The task is to find, among 11 crystals that contain caesium, a crystal with an effective electron mass of 0.51 mₑ, to within 0.01 mₑ. Each candidate is calculated separately with SCAN in GPAW 26.7.0.

Known values of the band gap from earlier calculations are given for all candidates in the table below.

```
candidate,structure,band gap (eV)
CsTlBr2,P-3m1,3.447
CsI,CsCl type,4.476
CsGeBr3,cubic perovskite,0.667
Cs2SiF6,Fm-3m,8.034
CsCdF3,cubic perovskite,3.974
CsTlI2,P-3m1,3.134
Cs2AgBiBr6,Fm-3m,1.417
Cs2AgSbCl6,Fm-3m,1.519
CsPbCl3,cubic perovskite,2.264
Cs2LiBiBr6,Fm-3m,3.132
CsBr,CsCl type,5.183
```

Within crystals that contain caesium, earlier results show that the effective electron mass is mostly larger when the band gap is larger. Candidates are chosen with this in mind.

The search begins with Cs2AgBiBr6, which gives 0.29 mₑ. The value is too low. CsBr, with a larger band gap of 5.183 eV, comes next and gives 0.32 mₑ. We need a higher value and therefore a larger band gap. The next candidate, Cs2SiF6 (8.034 eV), yields 0.51 mₑ. With this result the target of 0.51 mₑ is met, and the search among the crystals is complete.